### Tuning the lattice parameter a of Ba2LaTaO6 (R-3) through the pressure

At which pressure does the lattice parameter a of Ba2LaTaO6 (R-3) reach 6.03 Å, to within 0.01 Å? Calculations with PBE in SIESTA answer the question. The available runs cover 0, 4, 8 and 16 GPa and nothing in between.

A first run at 4 GPa returns 6.15 Å.

The value so far is too high. Since pressure usually shortens the lattice parameters, the next setting to try is 8 GPa, which gives 6.10 Å.

Treating the change between the last two runs as linear, we expect the target near 13.6 GPa. The run at 16 GPa, the nearest available, gives 6.03 Å.

With the target reached within the tolerance, no further runs are needed. In total the search took three runs.